Which of the 14 crystals of four elements reaches a Debye temperature of 784.7 K, within 20.0 K? The candidates are calculated in turn with SevenNet-l3i5+D3(BJ), using SevenNet.

The candidates and their known mean atomic mass are as follows.

```
candidate    structure  mean atomic mass (u)
ScTa2AlO8           P2                  46.8
Li2TaNbO6          R-3                  38.4
HfZn2SnO6           Cm                  52.4
ScInCdO4           R3m                  48.0
La2YScO6            R3                  50.8
Ge3SnBi4O14       R-3m                  63.5
Ba3Hf2SnO9       P-3m1                  68.8
Hf2GeSnO8         Immm                  56.4
LaYTa2O8            P2                  59.8
Mg2TiGeO6           Cc                  26.5
ScGaCu2O4         C2/m                  38.2
AlGaB2N4          Amm2                  21.8
BaSr3Cl4F4        I4mm                  51.5
Mg4Si3GeN8          P1                  22.9
```

Since earlier results for crystals of four elements show that a higher mean atomic mass mostly comes with a lower Debye temperature, the candidates are chosen with this in mind.

For Ba3Hf2SnO9, taken first, the result is 478.9 K. This is too low, so a crystal with a lower mean atomic mass is chosen next: ScTa2AlO8, with a mean atomic mass of 46.8 u. It gives 498.2 K. Too low. We move to a lower mean atomic mass and take Mg4Si3GeN8, whose mean atomic mass is 22.9 u. The result is 787.0 K. Since this is within the tolerance, this crystal is the one that was looked for.